At which pressure does TaVN2 (P-6) reach a lattice parameter a of 4.972 Å, to within 0.001 Å? This is settled by LDA calculations run in SIESTA. Of all possible settings, only 0, 1.5, 3, 4.5 and 6 GPa can be used in a run.

The search starts at 0 GPa, which gives 5.002 Å. Current result is too high, and pressure usually shortens the lattice parameters. That points to 1.5 GPa, which comes out at 4.995 Å. From the last two runs, a linear estimate gives roughly 6.4 GPa. The closest setting that can be run is 6 GPa, and it yields 4.972 Å. This meets the tolerance. Search finished.